### Crystals of space group P-1: selection by band gap

The aim is to find, among 8 crystals of space group P-1, one with a band gap of 1.603 eV to within 0.060 eV. Candidates are calculated one after another using WC in GPAW 26.7.0. The crystal structures were relaxed beforehand with r2SCAN.

Listed below is the mean atomic mass of each candidate, known before the search.

```
candidate   mean atomic mass (u)
AlCuPt2F12                    44
AlAuPt2F12                    53
MnCuO2                        38
ZrHfSi4                       64
AlAgPt2F12                    47
CuWO4                         52
Sc3Al2InN6                    32
SiGe2SnO8                     35
```

For crystals of space group P-1, earlier results indicate that the band gap is mostly smaller where the mean atomic mass is higher. This trend guides the choice.

The first candidate is AlAuPt2F12, with a calculated band gap of 1.001 eV. Because the last result is too low, AlCuPt2F12 is chosen next for its lower mean atomic mass, 44 u. It yields 0.730 eV. The result for AlCuPt2F12 moved away from the target, against the rule of thumb, so the mean atomic mass is not all that determines the outcome. The search continues. Because the last result is too low, SiGe2SnO8 is chosen next for its lower mean atomic mass, 35 u. It yields 1.635 eV. That crystal meets the target of 1.603 eV, and the search stops here.